Finding a target volume per atom among crystals of space group R-3 that contain oxygen

The question was which of 12 crystals of space group R-3 that contain oxygen comes to a volume per atom of 10.063 Å³, within 0.300 Å³. I calculated the volume per atom one candidate at a time with MACE-MPA-0 in MACE.

Below is a table of the candidates with their mean atomic mass, known in advance.

```
candidate  mean atomic mass (u)
MgHfB2O6                     32
Li8ZrO6                      16
Sr2ScBiO6                    53
ScFeBi2O6                    61
Ga3InO6                      42
CaY2CrO6                     37
Li8TiO6                      13
Li8HfO6                      22
BaY2FeO6                     47
ZrCoO3                       40
Ba2BiSbO6                    70
ScGaBi2O6                    63
```

Earlier results for crystals of space group R-3 that contain oxygen show that those with a higher mean atomic mass mostly have a larger volume per atom, and I used this to guide the choice.

1. For Ga3InO6, the first one I calculated, the result was 10.774 Å³.
2. This was too high, which called for a lower mean atomic mass. I chose CaY2CrO6 at 37 u, and the result was 13.061 Å³.
3. CaY2CrO6 did not behave as the rule of thumb suggested and moved the result away from the target. Evidently the mean atomic mass is not the whole story, and I kept going. Being too high, the result pointed to a crystal with a lower mean atomic mass. That was Li8ZrO6, at 16 u, with a result of 9.239 Å³.
4. A linear estimate from the last two results gives a mean atomic mass of roughly 21 u, so I took Li8HfO6, the nearest of those left at 22 u, and got 9.102 Å³.
5. The result for Li8HfO6 moved away from the target, against the rule of thumb, so the mean atomic mass is clearly not all that counts. I carried on with the search from there. Being too low, the result pointed to a crystal with a higher mean atomic mass. That was MgHfB2O6, at 32 u, with a result of 10.067 Å³.

This is therefore the crystal the search was meant to find, reached after five runs.